Search among crystals that contain tin for a target density

Among 14 crystals that contain tin, we looked for a density of 4.909 g/cm³ to within 0.200 g/cm³, calculating one candidate at a time with LDA in CP2K 2026.2. The table below gives the known mean atomic mass of each candidate.

| candidate | structure | mean atomic mass (u) |
|---|---|---|
| AlInCu2Sn2O8 | C2/m | 45 |
| Sn6O | P-31m | 104 |
| GeSnC2 | R3m | 54 |
| AgSn | R-3m | 113 |
| SnS2 | Fd-3m | 61 |
| Si3GeSn2N8 | Cc | 36 |
| Sn3N4 | I-43d | 59 |
| MgGeSn2N4 | I-4 | 49 |
| SiGe6Sn5 | P3m1 | 88 |
| Si2Ge3Sn2C | Amm2 | 65 |
| TiSnPb2O6 | Pmm2 | 68 |
| SiGeSn2 | P-4m2 | 85 |
| In2AgSn2 | I4/mmm | 115 |
| SnSiO4 | C2 | 35 |

Earlier results had shown that, for crystals that contain tin, the mean atomic mass and density mostly rise together, a higher mean atomic mass going with a higher density. This informed the choice.

We started with Si2Ge3Sn2C, which gave 5.311 g/cm³.

This was too high, so a crystal with a lower mean atomic mass came next: Sn3N4, whose mean atomic mass is 59 u. It gave 6.836 g/cm³.

Against the rule of thumb, Sn3N4 took the result further from the target. The mean atomic mass alone did not decide it, and we continued. Since the result was too high, we chose Si3GeSn2N8, with a lower mean atomic mass (36 u). Its result was 4.874 g/cm³.

This was the crystal we were looking for, so the search ended after three runs.